### Selection of crystals of space group P1 by band gap

Calculations with PBEsol in VASP are used to search 11 crystals of space group P1 for a band gap of 1.53 eV, within 0.08 eV. One candidate is calculated at a time. Values of the mean nearest-neighbour distance from earlier calculations are available for all candidates and are tabulated below.

```json
[
  {"candidate": "Ba2SeS3", "mean nearest-neighbour distance (Å)": 2.505},
  {"candidate": "GaIn3Te3S", "mean nearest-neighbour distance (Å)": 2.852},
  {"candidate": "Ga2In4Sb3AsP2", "mean nearest-neighbour distance (Å)": 2.520},
  {"candidate": "TaNbSb2", "mean nearest-neighbour distance (Å)": 2.771},
  {"candidate": "La8Se3S5O4", "mean nearest-neighbour distance (Å)": 2.593},
  {"candidate": "HfSnSe3S", "mean nearest-neighbour distance (Å)": 2.626},
  {"candidate": "Fe4Sb3AsS4", "mean nearest-neighbour distance (Å)": 2.275},
  {"candidate": "Te5Se", "mean nearest-neighbour distance (Å)": 2.801},
  {"candidate": "Al2GaInP4", "mean nearest-neighbour distance (Å)": 2.378},
  {"candidate": "GeCO4", "mean nearest-neighbour distance (Å)": 1.481},
  {"candidate": "AlGa3InBP6", "mean nearest-neighbour distance (Å)": 2.212}
]
```

Among crystals of space group P1, a larger mean nearest-neighbour distance has in earlier results mostly gone with a smaller band gap. The choice of candidates is guided accordingly.

1. The first candidate is La8Se3S5O4, whose band gap comes out as 2.09 eV.
2. With the result too high, a candidate with a larger mean nearest-neighbour distance is selected, namely TaNbSb2 at 2.771 Å. It yields 0.00 eV.
3. A linear estimate from the last two results places the target near a mean nearest-neighbour distance of 2.641 Å. The closest remaining candidate is HfSnSe3S, at 2.626 Å. Its result is 0.00 eV.

After three runs, no untried candidate lies within the expected range of mean nearest-neighbour distance, which runs from 2.593 Å to 2.626 Å. The nearest value recorded was 2.09 eV, for La8Se3S5O4. The search therefore ends here without a result.